The target is a mean nearest-neighbour distance of 1.787 Å for HfTiSiSnO8 (I-4m2), within 0.002 Å. The setting to vary is pressure. Each run uses r2SCAN in the unnamed code. The settings at which a calculation may be performed are restricted to 0, 4, 8, 12 and 16 GPa.

At 8 GPa, the first run yields 1.795 Å. So far the result was too high. It is known that pressure usually brings the atoms closer together. That pointed to 16 GPa as the next setting. The run gave 1.780 Å. A linear estimate puts the target near 12.3 GPa. The nearest setting available is 12 GPa. There the result is 1.788 Å. The value is close enough to the target. No further runs are needed.